This problem asks for the pressure that brings the minimum direct gap of CaO (rock salt) to 3.754 eV, within 0.008 eV. Each run is a WC calculation in FLEUR MaX-R8.1. All calculations use crystal structures that had previously been relaxed with PBEsol. Only the settings 0, 5, 10, 15 and 20 GPa are available for the runs.

The initial calculation at 0 GPa yields 3.922 eV. The first run, at the extreme setting, gave a value that was too high, which leaves only one direction open. The run at 5 GPa comes next and yields 3.885 eV. The straight line through the two most recent results meets the target at roughly 22.7 GPa. At 20 GPa, the nearest setting available, the result is 3.753 eV. This lies within the tolerance of the target value, and no further runs are needed.

The table below summarises every run described so far, arranged in the order of execution.

```
pressure (GPa)  minimum direct gap (eV)
0                                 3.922
5                                 3.885
20                                3.753
```